Our task is to find the strain along [11-20] under uniaxial stress that brings the density of GaBP2 (R3m) to 3.716 g/cm³, within 0.005 g/cm³. Each trial is a calculation with PBEsol, run in VASP 6.6.1. The available settings are limited to 0, +1.5, +3 and +4.5 %. Other settings cannot be computed.

We start at 0 %. The result is 3.786 g/cm³.

Here the result is too high. Since stretching a crystal usually lowers its density, we can tell where to look rather than guess. The next run uses +3 %, and it yields 3.716 g/cm³.

That is close enough to 3.716 g/cm³, and we can stop here.